### Searching over the biaxial strain in the (0001) plane for a wanted maximum atomic spin moment of FePtAs (P-62m)

Which biaxial strain in the (0001) plane gives FePtAs (P-62m) a maximum atomic spin moment of 2.650 μB? A result within 0.004 μB counts as a hit. Runs are made with PBE in VASP. The runs are limited to -3.6, -2.4, -1.2 and 0 %.

We start at 0 %. The result is 2.674 μB. The first run sits at one end of the available settings. Its value is too high. Settings on one side remain to be tried. Next comes −2.4 %, with a result of 2.624 μB.

A straight line through the last two runs reaches the target at about −1.2 %. The nearest available setting is −1.2 %. It gives 2.652 μB. The tolerance is met. The search took three runs in total.